# The volume per atom of VFeSb (half-Heusler) and the biaxial strain in the (001) plane needed to hit the target

To see where the volume per atom of VFeSb (half-Heusler) comes to 15.61 Å³ within 0.02 Å³, I varied the biaxial strain in the (001) plane and calculated each case with PBEsol in Quantum ESPRESSO. Any run I do has to be at one of -2.4, -1.6, -0.8 and 0 %, as no other settings are possible.

Starting at -0.8 %, I got a value of 15.46 Å³.

The last result was too low, and since stretching a crystal usually gives it more volume, 0 % was the sensible next setting. That run gave 15.62 Å³. This is close enough to 15.61 Å³, and the search ended with that run.